## Which of the crystals that contain germanium comes closest to a target effective hole mass

To find a crystal among 12 crystals that contain germanium with an effective hole mass of 0.33 mₑ (within 0.04 mₑ), I calculated candidates one at a time using r2SCAN+D3(BJ) in the unnamed plane-wave code.

Based on earlier calculations, the candidates have the following minimum direct gap:

```
candidate   structure  minimum direct gap (eV)
Cd2SiGeN4         I-4                     2.10
Zn2SiGeSe6         R3                     0.72
HfGeO4           Cmmm                     2.29
GeSnSe2S2        P3m1                     0.95
Zn4SiGe3N8         P1                     2.49
SiGeS4         I4_1/a                     1.75
GeSiC2          P-6m2                     1.93
GeC              P3m1                     3.62
Ge2As2O        Cmc2_1                     1.18
Ge3As2P          C2/m                     0.76
Ca2SiGeN4         I-4                     4.39
ZnGeP2          I-42d                     1.59
```

The choice is guided by a trend seen in earlier results for crystals that contain germanium: a larger minimum direct gap mostly goes with a larger effective hole mass. First up is GeC, which gives 0.44 mₑ. To bring the value down, Zn4SiGe3N8 is next, as its minimum direct gap is smaller (2.49 eV). The result is 1.24 mₑ. Here Zn4SiGe3N8 breaks the rule of thumb, moving away from the target, so more than minimum direct gap matters. With the last result too high, Zn2SiGeSe6 follows (minimum direct gap 0.72 eV, which is smaller), and it gives 0.35 mₑ. With that, the search is over, since this crystal meets the target within tolerance.